# Which of the crystals that contain germanium has the Debye temperature we want

We have 11 crystals that contain germanium and want the one whose Debye temperature is 413.3 K, within 10.0 K. Each candidate gets its own MACE-MPA-0 calculation in MACE, one after another. Each candidate's volume per atom is already known from earlier calculations, and the table below lists them:

\begin{tabular}{lr}
\hline
candidate & volume per atom (Å³) \\
\hline
Ni4PtGe (P-6m2) & 12.4 \\
Li4Ge3SnN4O4 (P1) & 11.9 \\
Ge4Te3S (Pm-3m) & 25.5 \\
Si4Ge3Sn2C (Cm) & 21.3 \\
Ni2PtRuGe4 (Pm) & 15.0 \\
Zr2GeSnO8 (Cmm2) & 12.2 \\
Ni6SiGe2 (P-62m) & 11.6 \\
Mg3SiGe2P3N3 (P31m) & 16.2 \\
SiGe11 (P3m1) & 23.1 \\
CsGeI2Br (P4/mmm) & 41.2 \\
HfGeO4 (F-43m) & 25.6 \\
\hline
\end{tabular}

What guides the choice is a trend in earlier results for crystals that contain germanium: where the volume per atom is larger, the Debye temperature is mostly lower.

Beginning with HfGeO4, we get a Debye temperature of 256.2 K. We're below the target, so we pick Ni2PtRuGe4, whose volume per atom of 15.0 Å³ is smaller. That gives 310.1 K. Since that is too low, Ni6SiGe2, with a smaller volume per atom of 11.6 Å³, is next. Result: 410.0 K. That matches the target of 413.3 K, so this is the crystal the search was after.